Calculations with r2SCAN in VASP 6.6.1, one candidate at a time, are used to find which of 13 crystals that contain magnesium has a band gap of 2.408 eV, allowing 0.100 eV.

What earlier calculations tell us about the formation energy of the candidates is summarised in this table.

```
candidate       structure  formation energy (eV/atom)
Mg2SeS               Fmmm                     -1.5605
MgZn2TeSe2         Cmc2_1                     -0.9407
Mg2ZrTiO6            I4mm                     -3.0463
Mg3Ir            P6_3/mmc                     -0.3582
Mg5TeSe3S            Imm2                     -1.4034
Mg4PbBi2P2         P4/mmm                     -0.2611
Mg2Ge2Te3Se2S          Cm                     -0.4411
Mg3PtTe2Se2          Pmmm                     -0.7639
Mg2SiGeAs4            I-4                     -0.3958
MgTi3          Cu3Au type                      0.1690
Mg3Zn2Cd3Se8           Pm                     -1.0321
Mg5ZnO6             P-6m2                     -2.7484
MgCo6Sn6           P6/mmm                      0.0882
```

Past results for crystals that contain magnesium suggest that a higher formation energy mostly comes with a smaller band gap. The search leans on that tendency when picking candidates.

To start with, Mg3PtTe2Se2 is calculated and gives 0.000 eV.

Since the value is below the target, the search moves to a crystal with a lower formation energy, namely Mg5ZnO6 (-2.7484 eV/atom), which gives 3.268 eV.

Since the value is above the target, the search moves to a crystal with a higher formation energy, namely Mg2SeS (-1.5605 eV/atom), which gives 2.740 eV.

Following a straight line through the last two points leads to a formation energy of about -0.8136 eV/atom. The best match left is MgZn2TeSe2, with -0.9407 eV/atom, and the calculation returns 1.641 eV.

On a linear estimate from the last two results, the target lies at a formation energy near -1.3733 eV/atom. Mg5TeSe3S, with -1.4034 eV/atom, is the closest of the remaining crystals and gives 2.394 eV.

With that, the target of 2.408 eV is met within the tolerance, and the search has found its crystal after five runs.